Target: a volume per atom of 30.916 Å³ ± 0.060 Å³ for InTlTe2 (I4/mcm). The setting varied is biaxial strain in the (110) plane, and each run is an LDA calculation in Quantum ESPRESSO 7.5. The available settings are limited to -1, 0, +1 and +2 %.

Starting at 0 %, the value obtained is 30.145 Å³. It is known that stretching a crystal usually gives it more volume. As the value at this point was too low, +1 % was chosen next and returned 30.493 Å³.

Drawing a straight line through the last two results puts the target near +2.2 %. At +2 %, the nearest setting available, the value is 30.895 Å³. This is within the tolerance of the target, so the search ends here.